### Screening crystals that contain titanium by volume per atom

Among 12 crystals that contain titanium, I search for a volume per atom of 14.8 Å³ within 0.5 Å³, using PBE in VASP for one candidate after another.

Each candidate's mean atomic mass is known beforehand and appears below.

\begin{tabular}{lr}
\hline
candidate & mean atomic mass (u) \\
\hline
TiMoSe4 (P-3m1) & 76.6 \\
Ti7Si16 (Cm) & 34.1 \\
Mg6TiW (Amm2) & 47.2 \\
TiTa (P4/mmm) & 114.4 \\
ZrTiS3 (P4mm) & 47.1 \\
TiH5 (Pmmm) & 8.8 \\
Ti2Pd (I4/mmm) & 67.4 \\
Ti6O (P-31m) & 43.3 \\
Ti2BN (Cmcm) & 30.1 \\
NaTiPt2 (P4/mmm) & 115.3 \\
Ti2PtTe3 (P6mm) & 112.3 \\
Ti4Al (Im-3m) & 43.7 \\
\hline
\end{tabular}

I chose candidates with this in mind: among crystals that contain titanium, earlier results show that the volume per atom is mostly larger where the mean atomic mass is higher.

My first calculation is for ZrTiS3 and gives 22.1 Å³. To bring the value down, I pick TiH5, with a lower mean atomic mass (8.8 u), and get 9.5 Å³. From a straight line through the last two points, the target should lie at a mean atomic mass of about 24.9 u. Among the remaining crystals, Ti2BN at 30.1 u is closest. It gives 10.2 Å³. Since the value is below the target, I choose Ti4Al, whose mean atomic mass is higher at 43.7 u. Its result is 20.4 Å³. A linear estimate gives a mean atomic mass of about 36.2 u. The nearest remaining candidate is Ti7Si16 with 34.1 u, and its result is 14.8 Å³. This is the crystal I was looking for.